### Searching crystals of three elements for a target minimum optical phonon frequency

The question is which of 8 crystals of three elements has a minimum optical phonon frequency of 33.10 cm⁻¹, to within 4.00 cm⁻¹. We answer it with PET-MAD-S 1.6 calculations in UPET 0.3.1, one candidate at a time. For each candidate, the volume per atom is known from earlier calculations and appears in the table below.

| candidate | structure | volume per atom (Å³) |
|---|---|---|
| ZrSiC2 | R3m | 13.4 |
| CuAuSn2 | Pnnm | 20.9 |
| Li2CuSn | F-43m | 15.2 |
| Pt5PbSb | P4/mmm | 18.4 |
| RuWC | R3m | 11.6 |
| YZrHf2 | Pmm2 | 24.6 |
| Co2NF | P-4m2 | 9.8 |
| TiCu4Ru | F-43m | 12.4 |

In earlier results for crystals of three elements, the minimum optical phonon frequency is mostly lower where the volume per atom is larger. This guides which candidate we examine next. Starting with Pt5PbSb, we find a minimum optical phonon frequency of 49.62 cm⁻¹. To bring the value down, we select CuAuSn2, whose volume per atom of 20.9 Å³ is larger, and obtain 31.38 cm⁻¹. With this result, the search finds the crystal that matches the target of 33.10 cm⁻¹.